# Searching crystals that contain hafnium for a target minimum direct gap

This search goes through 10 crystals that contain hafnium one at a time, calculating the minimum direct gap with HSE06@PBE in GPAW, until one reaches 2.555 eV within 0.060 eV. All structures were relaxed with PBE+D3(BJ) before these calculations.

The candidates with their known mean atomic mass:

```
candidate           mean atomic mass (u)
HfPtSe2S2 (P-3m1)                     99
HfSn2Se6 (C2/m)                       99
Zr2Hf2Se5S3 (P3m1)                    86
ZrHf2S6 (R-3)                         71
ZrHfP2Cl2 (Pm)                        67
ZrHf2Se4S2 (Cm)                       92
Hf3Se2S4 (P3m1)                       91
ZrHf2S6 (P-31m)                       71
ZrHf3Se8 (P2/m)                      105
Hf2SeS3 (P-3m1)                       89
```

The choice is guided by earlier results for crystals that contain hafnium: in these, a higher mean atomic mass usually comes with a smaller minimum direct gap.

1. For Hf2SeS3, the first candidate, the minimum direct gap is 2.328 eV.
2. Too low. A lower mean atomic mass should help, so ZrHf2S6 (R-3) (71 u) comes next, giving 2.449 eV.
3. The result is below the target, so we moved to ZrHfP2Cl2, whose mean atomic mass is lower at 67 u. It gives 2.593 eV.

This is the crystal sought, so the search ends here.